## HfSnSe2S2 (P3m1): adjusting the biaxial strain in the (0001) plane to match a given density

We want the biaxial strain in the (0001) plane that brings the density of HfSnSe2S2 (P3m1) to 5.84 g/cm³, with a tolerance of 0.01 g/cm³. To find it, we run calculations with rev-vdW-DF2 in Quantum ESPRESSO 7.5 at several settings. For this exercise, a calculation can be done at -1, 0, +1 and +2 %, but not in between or beyond these values.

We start at 0 %. The result is 5.92 g/cm³.

With the result too high, we use a piece of physics: stretching a crystal usually lowers its density. That puts the next setting at +1 %, and the calculation gives 5.84 g/cm³. That is within the tolerance of the target, so no further runs are needed.